Selecting among crystals that contain nickel by net spin moment per atom

Among 13 crystals that contain nickel, one with a net spin moment per atom of 1.210 μB, within 0.040 μB, is sought. Calculations use rVV10 in VASP 6.6.1, one candidate per run. Earlier calculations provide the following mean nearest-neighbour distances for the candidates.

```
candidate          mean nearest-neighbour distance (Å)
InCo2Ni (I4/mmm)                                  2.63
MnCoNiGe (F-43m)                                  2.52
NiCl2 (P4/mmm)                                    2.24
MnCoNi2B2 (Fmm2)                                  2.14
NiCuH4O4 (P-1)                                    1.19
NiPS4 (C2/m)                                      2.11
FeCoNi2B2 (Fmm2)                                  2.14
NiH2O2 (C2/m)                                     1.20
CdNiCl4 (C2/m)                                    2.48
Al4CoNi3 (P4/mmm)                                 2.50
MnCoNiPb (F-43m)                                  2.69
CoNi (R-3m)                                       2.49
MnCoNiSi (F-43m)                                  2.46
```

In earlier results for crystals that contain nickel, the mean nearest-neighbour distance and the net spin moment per atom mostly rise together. A candidate with a larger mean nearest-neighbour distance is therefore expected to have a larger net spin moment per atom.

1. First run: NiH2O2, giving 0.000 μB.
2. To raise the value, CoNi (mean nearest-neighbour distance 2.49 Å, so larger) is tried: 1.152 μB.
3. A straight line through the last two results puts the target at a mean nearest-neighbour distance of about 2.55 Å. Closest among those left is MnCoNiGe (2.52 Å), which gives 1.201 μB.

MnCoNiGe yields 1.201 μB and satisfies the target of 1.210 μB.